Which of the 9 crystals of space group C2 has an effective electron mass within 0.020 mₑ of 0.408 mₑ? I calculated the candidates in turn with PBEsol, using the unnamed code.

From earlier calculations, the band gap is already available for all candidates:

\begin{tabular}{lr}
\hline
candidate & band gap (eV) \\
\hline
Lu4SO5 & 3.4 \\
Ga3AsP2O12 & 3.8 \\
SnC2O6 & 2.7 \\
Ga4Cu2P2SeS3 & 0.4 \\
Mg2Si2As3P & 1.1 \\
Al2Au2SeS3 & 1.6 \\
CaMg5N4 & 1.1 \\
Li2Ga2SeS3 & 2.7 \\
Ga2CuAgTe2S2 & 0.3 \\
\hline
\end{tabular}

For crystals of space group C2, previous results indicate that the band gap and the effective electron mass tend to rise together: where the band gap is larger, the effective electron mass is mostly larger as well. This informs the order of candidates.

1. The first candidate is Li2Ga2SeS3, with a calculated effective electron mass of 0.305 mₑ.
2. Since the result is below the target, I chose a crystal with a larger band gap, namely Lu4SO5 (3.4 eV), which gave 0.358 mₑ.
3. The value is too low. Moving to a larger band gap, the next candidate was Ga3AsP2O12, with 3.8 eV, and it gave 0.569 mₑ.

After three runs, the search has not found a suitable crystal. The results and the guiding rule place the wanted band gap between 3.4 eV and 3.8 eV, yet no candidate left to try lies in that interval. The nearest value came from Lu4SO5, with 0.358 mₑ.